## Finding the thickness of a film with (110) faces that gives LaTe (rock salt) a chosen mean nearest-neighbour distance

For LaTe (rock salt), we search for the thickness of a film with (110) faces that brings the mean nearest-neighbour distance to 3.178 Å, accepting any result within 0.001 Å. All runs use r2SCAN in VASP 6.6.1. Runs are available at 6.8, 9, 11.3 and 13.6 Å and at no other settings.

We begin at 13.6 Å and obtain 3.185 Å. With the first run at a limit of the range and its value too high, the remaining choices all lie on one side. The run at 11.3 Å yields 3.178 Å. That is within the tolerance, and the search stops here, after two runs in total.